Calculations with G0W0@PBE in VASP 6.6.1 are used to establish the share of In replaced by Ga that gives InP (zinc blende) a band gap of 1.98 eV, to within 0.02 eV. The geometries used here had been relaxed with PBEsol. Calculations are available only at the settings 0, 25, 50, 75 and 100 %.

Starting at 50 %, the calculation yields 1.62 eV.

As the result is too low and a single run does not indicate the direction, a second calculation is performed at 0 %, yielding 1.12 eV.

From a straight line through the two latest points, the target is expected at about 86 %. A run at 75 %, the nearest possible setting, gives 1.95 eV.

The direction is correct, but a larger step is needed. At 100 %, a value of 1.99 eV is found.

The result agrees with the target, 1.98 eV, to within the tolerance. The search is therefore stopped.

From interpolation between the runs, about 93.8 % is estimated for exactly 1.98 eV.